A target volume per atom for In5BiSb4 (R3m): search over the biaxial strain in the (0001) plane

For In5BiSb4 (R3m), a volume per atom of 36.56 Å³ is wanted, within 0.08 Å³. The biaxial strain in the (0001) plane that gives it is found from PBE+D3(BJ) calculations in SIESTA 5.4.2. No settings other than 0, +0.8, +1.6 and +2.4 % can be used for the runs.

At +0.8 %, a first value of 36.40 Å³ is obtained.
The present value is too low. The side to search is set by a known relation: stretching a crystal usually gives it more volume. Accordingly +1.6 % is used. It yields 36.78 Å³.
Between +0.8 % and +1.6 %, no further settings are available. The target of 36.56 Å³ falls between their results, but neither is within the tolerance. The closer value, 36.40 Å³, is given by +0.8 %. By a straight line between the two results, the target would be reached at about +1.14 %.